This section describes a search among 12 crystals of space group Cm that contain carbon for a bulk modulus of 294 GPa (tolerance 10 GPa). Candidates were calculated sequentially with PET-OMat-S in UPET 0.3.1. For reference, the values of formation energy obtained in earlier calculations are summarised below for all candidates.

| candidate | formation energy (eV/atom) |
|---|---|
| Ta4Nb4P3C5 | -0.30 |
| TaNbC2 | -0.59 |
| TaMo2CN2 | -0.59 |
| Si6Ge3Sn2C | 0.26 |
| ZrNb3C2 | -0.52 |
| Si9SnC2 | 0.23 |
| HfTaSi8C10 | -0.11 |
| Nb4VC2N3 | -0.79 |
| TiTa5C2N4 | -0.94 |
| Si5Ge5SnC | 0.12 |
| Si8Ge5C3 | 0.29 |
| Ta2W3MoC6 | -0.22 |

Among crystals of space group Cm that contain carbon, a higher formation energy has in earlier results mostly gone with a lower bulk modulus. The selection of candidates was guided accordingly.

We began with HfTaSi8C10, obtaining a bulk modulus of 193 GPa. The value lies below the target. The next candidate, TaNbC2, has a lower formation energy of -0.59 eV/atom and yields 299 GPa. Its value matches the target of 294 GPa within the tolerance, so this is the crystal being looked for.